The aim here is to find the share of S replaced by Se at which WMo3S8 (Imm2) has a volume per atom of 18.26 Å³, within 0.10 Å³, using r2SCAN+D3(BJ) calculations in VASP. Only the settings 0, 12.5, 50, 75 and 100 % are available for runs in this workflow.

The first run, at 100 %, gives 20.48 Å³. The first run used a setting at the end of the available range, and its result was too high. Only settings on one side therefore remain, and the next to try is 50 %, which gives 19.27 Å³. The last two runs, joined by a straight line, point to about 8 %. Running at the nearest available setting, 12.5 %, gives 18.22 Å³. That is within the tolerance of the target value, and no further runs are needed.